Target: a minimum direct gap of 1.695 eV for ScAlN2 (P4/mmm), within 0.020 eV. I vary the biaxial strain in the (001) plane and calculate with DD-r2SCANH, using VASP. Before computing the values, I relaxed the structures with HSE06. Runs are possible at -2.4, -1.2, 0, +1.2 and +2.4 % only.

I begin with 0 % and get 1.789 eV.

The result is too high. With only one point I do not know which way to move, so I run +2.4 %: 1.916 eV.

Wrong direction. I go to the other side, -2.4 %. It gives 1.548 eV.

Bracketed by -2.4 % and 0 %. I try -1.2 %, which lies between, and get 1.684 eV.

That is within the tolerance, so I stop here.